Problem: find the thickness of a film with (001) faces for which the ionisation energy of KNaTe (Pnma) is 3.96 eV, within 0.02 eV. Method: calculations with HSE06@PBE, carried out in GPAW. All crystal structures had first been relaxed with r2SCAN, and the calculations start from these. Calculations can only be carried out at the following settings: 4.6, 9.2, 13.9 and 18.5 Å.

Starting at 4.6 Å, we obtain 3.67 eV.

Next comes 13.9 Å, which gives 4.01 eV. It is chosen because the first run, made at the extreme setting, gave a value that was too low, so only settings on the opposite side are left to try.

The results at 4.6 Å and 13.9 Å enclose the target. A run at 9.2 Å, in between, gives 3.96 eV.

No more runs are needed, since this result is within the tolerance of the target.